**Pressure and the mean nearest-neighbour distance of TaNbSe5 (Cmcm)**

Calculations with r2SCAN in VASP are used to determine the pressure at which TaNbSe5 (Cmcm) has a mean nearest-neighbour distance of 2.436 Å, within 0.002 Å. Because the runs were restricted to 0, 1, 2 and 3 GPa, intermediate settings are not considered here.

At 3 GPa, the initial calculation yields 2.397 Å.

As the result is too low and pressure usually brings the atoms closer together, the search moves to 1 GPa. That run gives 2.422 Å.

A straight line through the last two runs reaches the target at about -0.1 GPa. The nearest available setting is 0 GPa, which gives 2.437 Å.

The result is close enough to the target value of 2.436 Å, so the search ends after three runs.